Target: a minimum direct gap of 3.68 eV, within 0.10 eV. Candidates: 8 crystals that contain magnesium. Method: HSE03 in the unnamed code, one calculation per candidate. For the record, r2SCAN was used to relax the crystal structures before these values were calculated.

For every candidate, the mean atomic mass is known in advance, as the table shows.

```
candidate   structure  mean atomic mass (u)
MgCd2Se3       Cmc2_1                 81.01
Sr2MgTeO6      P4/mmm                 42.31
Mg3Al2SnO8         Cm                 26.68
Mg2ZnCdO4      P4/mmm                 36.30
SrMg2AsP         P4mm                 48.43
MgHfIn2O6       P-3m1                 52.84
MgHfAl2O6       P-3m1                 35.28
MgSc2HfO6       P-3m1                 38.87
```

The choice is guided by a trend seen earlier for crystals that contain magnesium: those with a higher mean atomic mass tend to have a smaller minimum direct gap.

1. Candidate one is Sr2MgTeO6, and it gives 0.56 eV.
2. Below target. Next is MgHfAl2O6, chosen for its lower mean atomic mass (35.28 u), and it gives 3.64 eV.

That matches 3.68 eV closely enough, so this crystal is the one.